At what thickness of a film with (11-20) faces does the ionisation energy of KSrCO3F (P-6m2) reach 5.394 eV, within 0.010 eV? We answer this with calculations using PBE in CP2K. The atomic positions and cell shapes come from an earlier relaxation with r2SCAN. Only the following settings are available for runs: 5.2, 7.8, 10.5 and 13.1 Å.

Starting at 7.8 Å, we find 5.331 eV. The first value lies below the target. To learn which way to move, we add a run at 13.1 Å, giving 5.401 eV. The value falls within the tolerance, so no further runs are needed. In all, the search took two runs.